## Finding the pressure at which Al2O3 (R-3c) reaches a target minimum direct gap

We sought the pressure at which the minimum direct gap of Al2O3 (R-3c) reaches 6.161 eV, within 0.030 eV, using PBEsol calculations in the unnamed code. Only the settings 0, 3, 6, 9 and 12 GPa are accessible in the present set of runs.

A first calculation at 0 GPa results in 6.030 eV. 6 GPa was tried next, because the first run, made at the end of the range of settings, gave a value that was too low and left candidates on one side only. It gave 6.314 eV. The linear estimate from the last two runs is about 2.8 GPa. Choosing the nearest setting, 3 GPa, gives 6.174 eV. The result agrees with the target of 6.161 eV within the tolerance, so the search stopped here.

In the following table, the runs are collected in the order in which they were carried out.

```
pressure (GPa)	minimum direct gap (eV)
0	6.030
6	6.314
3	6.174
```